## The band gap across crystals that contain caesium and the search for a target value

The question: which of 12 crystals that contain caesium has a band gap of 2.245 eV, within 0.200 eV? The band gap is calculated with mBJ in VASP, one candidate at a time. Structure relaxation was done separately, with PBE.

The mean atomic mass is available for all candidates:

| candidate | structure | mean atomic mass (u) |
|---|---|---|
| CsAlTeSe | Fmmm | 91.62 |
| CsBiO2 | R-3m | 93.47 |
| CsSrCl3 | Cmcm | 65.38 |
| Cs2KGaF6 | Fm-3m | 48.86 |
| CsRbMg2I6 | P-6m2 | 102.84 |
| CsAuF2 | R-3m | 91.97 |
| CsAgO | I4/mmm | 85.59 |
| CsRbI8 | Pc | 123.36 |
| CsHf2AlS5O | Amm2 | 69.32 |
| CsBSe3 | P2_1/c | 76.13 |
| CsTlPb2F6 | R3 | 86.57 |
| Cs3KAg2Bi2 | Pm | 133.94 |

Among crystals that contain caesium, a higher mean atomic mass mostly goes with a smaller band gap. Earlier results show this. It guides which candidate to try next.

We start with CsSrCl3. The result is 7.160 eV. We are above the target. We pick a crystal with a higher mean atomic mass. That is CsRbMg2I6, with 102.84 u, and it gives 4.270 eV. Linear estimate from the last two results: mean atomic mass about 129.09 u. Closest remaining candidate Cs3KAg2Bi2 (133.94 u) gives 1.442 eV. Drawing a straight line through the last two results gives about 125.11 u for the mean atomic mass. Of those left, CsRbI8 (123.36 u) is nearest: 2.114 eV. This is the crystal we wanted. No further candidates are needed.